Our goal is a maximum atomic spin moment of 2.04 μB, within 0.20 μB, among 10 crystals that contain indium. We run PBE+U in VASP on one candidate at a time.

We start from the volume per atom of each candidate, which earlier calculations provide. The table shows the values.

```
candidate     structure  volume per atom (Å³)
CrInTl2F6         Fm-3m                  18.7
EuInIr             Pnma                  23.6
In4Fe2O9           Pbam                  13.7
Gd7In6Ni5Ge3        P-6                  21.5
Ca2InCoO5            Cc                  13.2
Gd3In2As4          Pnnm                  27.2
Cr2InMo4O17       P-3m1                  15.5
Cr2In2Tl2O7       P-3m1                  18.6
ScV2InO8          P-3m1                  14.3
EuInBiSb         P6/mmm                  32.6
```

Within crystals that contain indium, earlier results link the two properties. Crystals with a larger volume per atom mostly have a larger maximum atomic spin moment, and we pick the next candidate with this in mind.

First we calculate Gd3In2As4 and get 6.91 μB.

Since the result is too high, the next candidate should have a smaller volume per atom. We take Cr2InMo4O17 (15.5 Å³) and get 2.08 μB.

Its value is close enough to 2.04 μB, which makes it the crystal we wanted. The search took two runs.